Selection among crystals that contain tungsten by maximum zone-centre phonon frequency without LO shift

Among 13 crystals that contain tungsten we look for a crystal whose maximum zone-centre phonon frequency without LO shift is 389 cm⁻¹ to within 20 cm⁻¹. Each candidate is calculated separately with PET-OMat-S, using UPET.

The search is guided by the mean atomic mass, which is known for all candidates:

| candidate | mean atomic mass (u) |
|---|---|
| WSBr (F-43m) | 99 |
| CaWPb2O6 (Fm-3m) | 73 |
| AlRhRuW (P4mm) | 104 |
| TaRhW2 (P4/mmm) | 163 |
| Zr3W2Si3 (P6_3/mcm) | 91 |
| Zr2TaWN2 (P4mm) | 96 |
| Ta2Nb2WGe5 (R-3m) | 109 |
| AlCuW2O8 (C2/c) | 49 |
| Hf2TiWO8 (Cmm2) | 60 |
| ZrTi2WSi4 (Pm) | 60 |
| NbW4 (C2/m) | 166 |
| Ag4WO4 (I4/mmm) | 75 |
| Zr2W3N5 (I4/mmm) | 80 |

For crystals that contain tungsten, earlier results suggest that a higher mean atomic mass usually comes with a lower maximum zone-centre phonon frequency without LO shift, so the choice follows that trend.

We start with TaRhW2, which gives 222 cm⁻¹.

This is too low, so a crystal with a lower mean atomic mass is taken next: Ta2Nb2WGe5, with 109 u. It gives 248 cm⁻¹.

The result is below the target. The next candidate should have a lower mean atomic mass, and Zr3W2Si3 (mean atomic mass 91 u) gives 381 cm⁻¹.

Its result lies within the tolerance, so this is the crystal that was looked for.